Finding the biaxial strain in the (001) plane that sets the strain normal to the plane of NiPdGe2 (P2_1/m)

Worked exercise: using PBE in VASP 6.6.1, determine the biaxial strain in the (001) plane for which the strain normal to the plane of NiPdGe2 (P2_1/m) equals 0.6 % to within 0.1 %. The calculations can be carried out only at the following settings: -1, -0.5, +0.5 and +1 %.

A first calculation at +0.5 % yields −0.6 %. It is known that a crystal that is stretched in a plane usually gets thinner across it. With the present result too low, that points us towards −1 %, and the calculation there gives 1.3 %. A straight line through the last two runs reaches the target at about −0.45 %. The nearest available setting is −0.5 %, which gives 0.6 %. This is within the tolerance, so the search stops here.